Task: find the biaxial strain in the (110) plane at which the density of ZrGeO4 (I4_1/a) reaches 5.93 g/cm³ within 0.01 g/cm³, using PET-MAD-S 1.6 calculations in UPET. The available settings are -1.2, 0, +1.2 and +2.4 %, and no others.

First, at 0 %, the result is 6.03 g/cm³.

The value is too high. Since stretching a crystal usually lowers its density, the next setting is +1.2 %, which gives 5.94 g/cm³. The result is close enough to 5.93 g/cm³, so the search is complete after two runs.